Tuning the maximum zone-centre phonon frequency without LO shift of MgZnO2 (R-3m) by strain along [0001] under uniaxial stress

The workflow varies the strain along [0001] under uniaxial stress for MgZnO2 (R-3m). It stops when the calculated maximum zone-centre phonon frequency without LO shift is within 0.50 cm⁻¹ of 608.34 cm⁻¹. All runs use PBEsol in the unnamed code. Only the settings -2, -1, 0, +1 and +2 % are available for runs.

Run one uses 0 %. It yields 610.87 cm⁻¹. This value is too high. A single run does not show which direction lowers it. A second run is therefore made at -1 %. It gives 613.00 cm⁻¹. A straight line through the last two runs reaches the target at about +1.2 %. The nearest available setting is +1 %. The run at +1 % gives 608.38 cm⁻¹. This value, 608.38 cm⁻¹ at +1 %, lies within the tolerance. The search is complete after three runs.